### Search over strain along [111] under uniaxial stress for a chosen volume per atom of In4As3P (P-43m)

Aim of these runs: find the strain along [111] under uniaxial stress at which the volume per atom of In4As3P (P-43m) comes to 27.646 Å³ within 0.020 Å³. Method: r2SCAN, program: GPAW. Runs are possible at -0.8, 0, +0.8 and +1.6 % only, so I have to work with those points.

Run 1, at +0.8 %, gives 27.760 Å³. The value so far is too high. Since stretching a crystal usually gives it more volume, I moved to -0.8 %, which gives 27.520 Å³.

The linear estimate from the last two runs is about +0.04 %. Nearest setting available: 0 %. Result: 27.639 Å³. Close enough to 27.646 Å³. I stop the search after three runs.